The question is which of 9 crystals of space group P6_3/mmc that contain oxygen has a band gap of 5.9 eV, within 0.1 eV. I calculated the band gap with SCAN in VASP, one candidate at a time. For the geometries, I used structures that had already been relaxed with PBE, a different method. The table lists the mean atomic mass of each candidate, which was known beforehand:

```
candidate,mean atomic mass (u)
YScO3,36.37
SrTiO3,36.70
ScInO3,41.55
AlInO3,37.96
GeO2,34.88
GaInO3,46.51
SiO2,20.03
GaCuO2,41.32
NaNbO2,36.97
```

Looking at earlier results for crystals of space group P6_3/mmc that contain oxygen, those with a higher mean atomic mass tend to have a smaller band gap. I used that to pick candidates.

The first calculation is for AlInO3. It gives 2.7 eV. That's too low, so next is a crystal with a lower mean atomic mass: SiO2, at 20.03 u. It gives 5.9 eV. This crystal fits 5.9 eV, which means the search is over after two runs.